Problem: at which biaxial strain in the (0001) plane does the strain normal to the plane of Co5NiPd2 (P3m1) reach 2.27 %, within 0.20 %? I answer this with LDA calculations in VASP. I can only carry out calculations at -3, -1.5, +1.5 and +3 % and at no other setting.

I start at -1.5 %, which gives 1.09 %.

-3 % is the next setting I try, because the value is too low and a crystal that is stretched in a plane usually gets thinner across it. It yields 2.21 %.

The result lies within the tolerance, and I end the search.